**Thickness of a film with (11-20) faces required for a given mean nearest-neighbour distance of CsIBr2 (R-3m)**

For CsIBr2 (R-3m), the thickness of a film with (11-20) faces is varied until the mean nearest-neighbour distance equals 2.967 Å within 0.001 Å. Each run uses HSE06 in the unnamed plane-wave code. Runs are possible only at the following settings: 6.4, 9.6, 12.8 and 16.1 Å.

A first calculation at 16.1 Å gives 2.978 Å.

The first run used the outermost setting and gave a value that is too high. Only settings on one side remain, so the next run uses 12.8 Å. It gives 2.975 Å.

The last step moved the value in the right direction but not far enough. The next run goes further, to 6.4 Å, and gives 2.955 Å.

The target lies between the results at 6.4 Å and 12.8 Å, so the next run is at 9.6 Å, between them. It gives 2.967 Å.

The result matches 2.967 Å within the tolerance. The search ends here.